**Films that contain silicon with a specified ionisation energy**

Problem: which of 10 films that contain silicon has an ionisation energy of 4.478 eV within 0.090 eV? The ionisation energy is calculated one candidate at a time with WC in Quantum ESPRESSO 7.5. The atomic positions and cell shapes come from an earlier relaxation with PBE.

For each candidate, the band gap is available from earlier calculations. The values are these:

\begin{tabular}{lrrr}
\hline
candidate & crystal structure & film & band gap (eV) \\
\hline
TiSiC2(11-20) & R3m & 9.6 Å & 0.747 \\
LiAgSi4N6(110) & – & 9 Å, Ag at the surface & 1.885 \\
Y2Si2SO6(110) & – & 11 Å, S at the surface & 4.119 \\
LiSi2N3(110) & – & 9 Å, Li at the surface & 3.596 \\
NaLiSi4N6(110) & – & 9 Å, Na at the surface & 3.108 \\
LiCuSi4N6(110) & – & 9 Å, Cu at the surface & 2.570 \\
Y2Si2O7(110) & – & 11 Å, O at the surface & 4.223 \\
TiSiO4(100) & Cmmm & 6.3 Å & 3.089 \\
Y2Si2SeO6(110) & – & 11 Å, Se at the surface & 3.837 \\
Si3N4(0001) & P6\_3/m & 7.3 Å & 1.847 \\
\hline
\end{tabular}

The choice is guided by earlier results for films that contain silicon, in which a larger band gap was mostly accompanied by a higher ionisation energy.

Run 1: Y2Si2SO6(110), 6.622 eV. The value is above the target, which calls for a smaller band gap. Si3N4(0001), at 1.847 eV, gives 5.795 eV. The result exceeds the target. The next candidate has a smaller band gap: TiSiC2(11-20) (0.747 eV), giving 4.253 eV. Search for 4.478 eV: closed without a match. The band gap sought lies between 0.747 eV and 1.847 eV, as inferred from the results so far and from the search rule. No remaining candidate lies in that interval. Best result: 4.253 eV, for TiSiC2(11-20).